## The mean nearest-neighbour distance of Rh (fcc) as a function of thickness of a film with (111) faces

This section follows a search for the thickness of a film with (111) faces at which the mean nearest-neighbour distance of Rh (fcc) equals 2.6621 Å within 0.0020 Å, using PBE in CP2K. The calculations can only be run at the following settings: 4.4, 6.6, 8.9 and 11.1 Å.

The first run, at 6.6 Å, gives 2.6702 Å. That is too high, and a single run does not show which way to move, so a second run follows at 11.1 Å. It gives 2.6909 Å. The value moved away from the target, so the next setting is 4.4 Å, on the opposite side. The result is 2.6608 Å. The result therefore meets the target of 2.6621 Å within the tolerance, and we end the search.